This example searches 9 elemental crystals for an elastic constant C44 of 104.27 GPa, within 4.00 GPa. Using SIESTA with RPBE, we calculate the candidates one by one. The following table shows the volume per atom of the candidates, as found in earlier calculations.

| candidate | structure | volume per atom (Å³) |
|---|---|---|
| C | diamond | 5.84 |
| Sn | diamond | 38.41 |
| Cu | fcc | 12.39 |
| In | fcc | 29.25 |
| Ge | diamond | 25.43 |
| Ca | fcc | 42.33 |
| Si | diamond | 20.85 |
| Mo | bcc | 16.06 |
| Li | bcc | 20.68 |

Among elemental crystals, earlier results show a general pattern: where the volume per atom is larger, the elastic constant C44 is mostly lower. This helps guide the search.

Our first choice is Li, and its elastic constant C44 turns out to be 12.28 GPa. That is too low, so the next candidate should have a smaller volume per atom: Mo, at 16.06 Å³. It gives 102.93 GPa. Since the result lies within the tolerance of the target, this is the crystal we were searching for.